## Searching crystals of space group P-3m1 for a given maximum zone-centre phonon frequency without LO shift

Task: among 9 crystals of space group P-3m1, identify one whose maximum zone-centre phonon frequency without LO shift is 656.73 cm⁻¹ to within 10.00 cm⁻¹. The maximum zone-centre phonon frequency without LO shift is obtained with PET-OMAD-S calculations in UPET 0.3.1, one crystal at a time. The mean atomic mass, already known for each candidate, is listed below.

| candidate | mean atomic mass (u) |
|---|---|
| ZnSn2Se3 | 90 |
| NbSnC2 | 59 |
| Sc3Si2Cl | 38 |
| HfMoN2 | 76 |
| Al2CuPt | 78 |
| Nb2W | 123 |
| Sn6SeS5 | 79 |
| Hf2TiN3 | 74 |
| Zr8Mo4CN3 | 73 |

Among crystals of space group P-3m1, a higher mean atomic mass has mostly gone with a lower maximum zone-centre phonon frequency without LO shift in earlier results, and we use this to choose. We begin with Nb2W, which gives 189.99 cm⁻¹. Below target, so the next candidate has a lower mean atomic mass. This is Hf2TiN3, at 74 u, giving 559.46 cm⁻¹. Linearly, the target corresponds to a mean atomic mass of about 61 u. Among the remaining crystals, NbSnC2, with 59 u, is nearest. It gives 663.60 cm⁻¹. That is close enough to the target, so this crystal is the answer.